Dependence of the uniaxial stress of ScIn3O6 (P-3m1) on strain along [11-20] under uniaxial stress

Calculations with SevenNet-0+D3(BJ) in SevenNet 0.13.0 were used to establish at which strain along [11-20] under uniaxial stress the uniaxial stress of ScIn3O6 (P-3m1) comes to 1.013 GPa, with a tolerance of 0.200 GPa. Of all conceivable settings, runs are possible only at -1.6, -0.8, +0.8 and +1.6 %.

An initial calculation at -0.8 % resulted in -0.927 GPa. Because more stretching needs more tensile stress, a result that is too low indicates on which side the next setting lies. +0.8 % was therefore run, giving 0.900 GPa. This lies within the tolerance, and the search was completed.